The question considered here is at which biaxial strain in the (110) plane the mean nearest-neighbour distance of Zn4Si3GeN8 (P-4) reaches 1.835 Å, to within 0.001 Å. It is answered by calculations with r2SCAN in VASP. Calculations can be performed only at the following settings: -0.8, 0, +0.8 and +1.6 %.

The first run, at 0 %, gives 1.827 Å. The next run uses +1.6 % and gives 1.836 Å. This setting was chosen because the value so far was too low, and stretching a crystal usually moves its atoms apart. The deviation from the target is within the tolerance, and the search ends here. Interpolated between the runs, the exact target of 1.835 Å lies at approximately +1.422 %.